## Searching crystals that contain cobalt for a wanted Fermi velocity

This section looks for a crystal among 14 crystals that contain cobalt whose Fermi velocity is 1.4 ×10⁵ m/s, give or take 0.2 ×10⁵ m/s. Candidates are calculated one by one with LDA in Quantum ESPRESSO. We used crystal structures relaxed earlier with r2SCAN. We already know the mean atomic mass of each candidate, collected in the table below.

| candidate | structure | mean atomic mass (u) |
|---|---|---|
| AlCoCu | half-Heusler | 49.82 |
| TaCoIrRu | Pmmm | 133.29 |
| CoCuSn2 | P-3m1 | 89.97 |
| CoRu | CsCl type | 80.00 |
| TiAlCo2 | P4/mmm | 48.18 |
| CoAs | NiAs type | 66.93 |
| MnCo | CsCl type | 56.94 |
| YNbCoAu | Amm2 | 109.43 |
| Al2CoRu | P4/mmm | 53.49 |
| CoO | rock salt | 37.47 |
| CoPdSn2 | P-3m1 | 100.69 |
| AlCoAg | half-Heusler | 64.59 |
| CoAgSn2 | P-3m1 | 101.06 |
| MnCo2Sn | Heusler | 72.88 |

For crystals that contain cobalt, a higher mean atomic mass has mostly gone along with a higher Fermi velocity in earlier results. That trend guides which candidate to try.

The first candidate is MnCo, with a Fermi velocity of 2.7 ×10⁵ m/s. With the result above the target, we try TiAlCo2, whose mean atomic mass of 48.18 u is lower. Its result is 2.8 ×10⁵ m/s. Here the trend fails: TiAlCo2 lands further from the target, so factors other than the mean atomic mass must play a part. The search goes on. Since the result is above the target, the next candidate should have a lower mean atomic mass. We pick CoO (37.47 u), which gives 1.3 ×10⁵ m/s. This crystal fits the target of 1.4 ×10⁵ m/s, which ends the search.